The aim is to determine at which biaxial strain in the (001) plane the volume per atom of WMoSi3Ge (Cm) reaches 13.82 Å³, within 0.04 Å³. This is addressed with calculations at the PET-MAD-S 1.6 level in UPET. Calculations are available only at 0, +1, +2 and +3 %.

Starting at +3 %, the calculation gives 14.37 Å³. So far the result is too high. It is known that stretching a crystal usually gives it more volume. The search therefore moves to +2 %, and the result there is 14.15 Å³. The change was in the right direction, though insufficient. Continuing further, a run at 0 % gives 13.73 Å³. With the target enclosed by the runs at 0 % and +2 %, the next calculation is placed between them, at +1 %. It yields 13.94 Å³. The search ends without a setting that satisfies the tolerance. Settings 0 % and +1 % are neighbours, and the target of 13.82 Å³ lies between their results. Of these, 0 % comes closest, at 13.73 Å³. Interpolating linearly, the target would be reached near +0.4 %.